### Finding the strain along [010] under uniaxial stress that gives NiPdGe2 (Pmn2_1) a target volume per atom

Using PBEsol in VASP, the strain along [010] under uniaxial stress was adjusted from run to run to bring the volume per atom of NiPdGe2 (Pmn2_1) to 14.513 Å³, within 0.007 Å³. The available settings are limited to -2.4, -1.2, 0, +1.2 and +2.4 %.

A first calculation at 0 % returns 14.558 Å³.

It is known that stretching a crystal usually gives it more volume. As the value at this point was too high, -1.2 % was chosen next and returned 14.517 Å³. This is within the tolerance of the target, so the search ends here.